Matching a wanted maximum zone-centre phonon frequency without LO shift within crystals that contain lithium

The search covers 12 crystals that contain lithium. Target: a maximum zone-centre phonon frequency without LO shift of 292.9 cm⁻¹, within 10.0 cm⁻¹. Each candidate is calculated in turn, with PET-OMat-S in UPET.

Earlier calculations supply the bulk modulus for each candidate. The table below gives them.

| candidate | bulk modulus (GPa) |
|---|---|
| LiPSe2 (P4/mmm) | 66.31 |
| Li2VMn3O8 (C2/m) | 111.22 |
| Li2NdSm (Heusler) | 26.15 |
| Li2FeCl4 (Cmmm) | 23.35 |
| Li3TiAl2O6 (C2/m) | 132.79 |
| Li5BrCl4 (R-3m) | 29.84 |
| LiLaVAs2 (Pmmm) | 69.14 |
| Li3Ag (Fm-3m) | 25.19 |
| LiAlC2O6 (R-3) | 76.30 |
| LiLaAg (P-6m2) | 36.57 |
| RbLi4La (P6/mmm) | 8.86 |
| Li4ScNbN4 (P2/m) | 122.64 |

For crystals that contain lithium, bulk modulus and maximum zone-centre phonon frequency without LO shift tend to rise together. Earlier results show a higher bulk modulus mostly paired with a higher maximum zone-centre phonon frequency without LO shift. This steers the choice.

1. The first candidate is LiAlC2O6. Its maximum zone-centre phonon frequency without LO shift comes out at 1412.0 cm⁻¹.
2. That is too high. The next candidate has a lower bulk modulus: RbLi4La, at 8.86 GPa. It gives 286.0 cm⁻¹.

This is the crystal sought. The search ends.